We look for the biaxial strain in the (0001) plane that brings the effective hole mass of MgZrB2O6 (R-3) to 2.25 mₑ, within 0.01 mₑ, calculating each setting with PBEsol in GPAW. Only the settings -2.25, -1.5, -0.75 and 0 % are available, so the search is limited to these values.

The first run, at 0 %, gives 2.21 mₑ. The value from the first run, made at the extreme setting, is too low. With only one direction left, we take -0.75 % next. The result is 2.25 mₑ. That result is close enough to the target of 2.25 mₑ, and we stop after two runs.